# Screening crystals of space group P3m1 for a target minimum direct gap

This section searches 10 crystals of space group P3m1 for one with a minimum direct gap of 1.8 eV, within 0.1 eV, calculating one candidate at a time with PBEsol in ABINIT 10.8.3. Geometries come from an earlier relaxation with PBE. Known values of mean atomic mass for all candidates:

| candidate | mean atomic mass (u) |
|---|---|
| B3P2N | 18.1 |
| Zn2TeSe | 84.3 |
| YAlO3 | 32.8 |
| ZnCd2SeS2 | 72.2 |
| Si5Ge | 35.5 |
| Al2AsP | 40.0 |
| LaBiS3 | 88.8 |
| Zn2Hg3PbS6 | 94.3 |
| Cd2SeS | 84.0 |
| YAl3N4 | 28.2 |

In earlier results for crystals of space group P3m1, those with a higher mean atomic mass were mostly the ones with a smaller minimum direct gap. This is used to pick the next candidate.

1. Starting with ZnCd2SeS2, the calculation gives 0.5 eV.
2. The next candidate, YAlO3, has a lower mean atomic mass (32.8 u), as the last result was too low. It gives 2.8 eV.
3. With the value above the target, Al2AsP is tried next for its higher mean atomic mass of 40.0 u. The result is 1.8 eV.

The target of 1.8 eV is met within the tolerance by this crystal, and no further candidates are needed.